Among 9 crystals of space group R3m, I want one whose Young's modulus is 82.17 GPa, within 10.00 GPa. I run PET-OMat-S in UPET, one candidate after another.

From previous calculations, the candidates have the following mean nearest-neighbour distances:

| candidate | mean nearest-neighbour distance (Å) |
|---|---|
| InCuSe2 | 2.505 |
| Cs3RbAu7Sn2 | 3.003 |
| GaBAsN | 1.809 |
| Zn3Cd2SeS4 | 2.424 |
| ZnCdTe2 | 2.728 |
| Al6GaSb2As5 | 2.509 |
| Al5NiCu | 2.609 |
| Y2Sc4AlN7 | 2.274 |
| HfTi3WC5 | 2.190 |

Earlier results for crystals of space group R3m show that those with a larger mean nearest-neighbour distance mostly have a lower Young's modulus. I use this to choose candidates.

GaBAsN comes first. It gives 224.55 GPa.

Too high. Moving to a larger mean nearest-neighbour distance, the next choice is HfTi3WC5 (2.190 Å), which yields 436.15 GPa.

HfTi3WC5 went the wrong way, contrary to the rule of thumb. The mean nearest-neighbour distance does not decide everything. The search goes on. To bring the value down, the next choice has a larger mean nearest-neighbour distance: ZnCdTe2, with 2.728 Å, giving 42.48 GPa.

Linear estimate: the target lies near a mean nearest-neighbour distance of 2.674 Å. The closest remaining candidate is Al5NiCu (2.609 Å), which gives 79.04 GPa.

With 79.04 GPa, Al5NiCu meets the target. I needed four runs.